The question here is which of 16 films that contain gallium has an ionisation energy of 6.593 eV, within 0.100 eV. The ionisation energy is calculated with HSE06@PBE in GPAW, for one candidate at a time. All structures had first been relaxed with r2SCAN, and the present calculations were carried out on these relaxed structures. Earlier calculations provide the band gap for every candidate, as collected below.

\begin{tabular}{lrrr}
\hline
candidate & crystal structure & film & band gap (eV) \\
\hline
LiGaO2(010) & Pna2\_1 & 9.6 Å & 4.55 \\
AlGa4As5(010) & Cm & 4.0 Å & 2.33 \\
Ga5As3P2(100) & Imm2 & 5.9 Å & 0.93 \\
AlGa2As3(100) & Imm2 & 10.0 Å & 1.40 \\
AlGa2N3(100) & Imm2 & 7.9 Å & 3.05 \\
GaAlN2(100) & Pca2\_1 & 5.4 Å & 3.41 \\
AlGaS3(001) & C2/m & 13.5 Å & 2.65 \\
GaAs(10-10) & wurtzite & 10.3 Å & 1.64 \\
GaInO3(11-20) & R3c & 5.3 Å & 2.76 \\
AlGa3As2P2(010) & Cm & 9.8 Å & 1.54 \\
Ga3As2P(010) & Imm2 & 17.8 Å & 1.54 \\
Al2Ga2AsP3(010) & Cm & 7.9 Å & 1.98 \\
GaIn2P3(010) & Imm2 & 6.1 Å & 1.26 \\
LiGaSe2(110) & I-42d & 10.4 Å & 3.32 \\
Ga5As4P(100) & Imm2 & 6.0 Å & 0.88 \\
AlGaSbAs(11-20) & P3m1 & 6.3 Å & 1.02 \\
\hline
\end{tabular}

The candidates are chosen with a rule drawn from earlier results for films that contain gallium, in which those with a larger band gap have mostly shown a higher ionisation energy.

The search starts with LiGaO2(010), and the result is 7.801 eV. Being too high, this points towards a smaller band gap. The candidate AlGa2N3(100), with a band gap of 3.05 eV, gives 6.484 eV. The last two results, read as a straight line, place the target at a band gap of about 3.17 eV. This points to LiGaSe2(110), the nearest of the remaining candidates at 3.32 eV, which gives 6.644 eV. With this value inside the tolerance, the crystal in question has been found.